Search over biaxial strain in the (010) plane for a target density in SiGeSn2O8 (Cmmm)

We search for the biaxial strain in the (010) plane at which the density of SiGeSn2O8 (Cmmm) reaches 6.108 g/cm³ within 0.008 g/cm³, using MACE-MPA-0 calculations in MACE. The available settings are limited to -1.5, -1, -0.5 and 0 %.

The search begins at 0 %, which gives 6.058 g/cm³. The current value is too low. Since stretching a crystal usually lowers its density, the next run uses −1 % and gives 6.165 g/cm³.

The last two runs define a straight line that meets the target at about −0.47 %. We therefore calculate at −0.5 %, the nearest option, which gives 6.112 g/cm³. The search therefore ends after three runs, since the result falls within the tolerance.